For Si3N4 (Fd-3m), which pressure gives a density of 4.037 g/cm³? A result within 0.004 g/cm³ counts. We find out with PET-MAD-S 1.6 in UPET. The calculations can be done at 0, 1.5, 3, 4.5 and 6 GPa. No other settings are available.

The first run, at 3 GPa, gives 4.080 g/cm³.

The last value was too high. Since pressure raises the density, the right move is toward 0 GPa. The result there is 4.039 g/cm³.

Good, that is within the tolerance. No more runs are needed.